**Search among crystals of space group I4/mmm for a target longitudinal speed of sound**

Of 12 crystals of space group I4/mmm, one was sought with a longitudinal speed of sound of 5.153 km/s, within 0.090 km/s. The longitudinal speed of sound was calculated candidate by candidate, using MACE-MPA-0 in MACE.

Known from previous calculations, the mean nearest-neighbour distance of the candidates was as follows.

| candidate | mean nearest-neighbour distance (Å) |
|---|---|
| Ca3Ru2O7 | 2.079 |
| HfCr2N3 | 2.013 |
| V7Fe | 2.547 |
| Rb5Sr2As3 | 3.474 |
| ThCo2Si2 | 2.476 |
| Al6Cu2Ru | 2.516 |
| Co4Pd | 2.478 |
| Ni2CuIr | 2.557 |
| CoNiPt2 | 2.653 |
| Ru2MoSi6 | 2.501 |
| Ta2NbCo2Cu | 2.674 |
| K2La2Si3O10 | 1.959 |

Previous results for crystals of space group I4/mmm had shown that the longitudinal speed of sound was mostly lower where the mean nearest-neighbour distance was larger. This was used to pick candidates. First candidate: CoNiPt2. Its longitudinal speed of sound came out as 4.860 km/s. Too low, so a crystal with a smaller mean nearest-neighbour distance was taken next: Ni2CuIr (mean nearest-neighbour distance 2.557 Å). It gave 5.201 km/s. That matched the target of 5.153 km/s within the tolerance, and the search among crystals stopped here.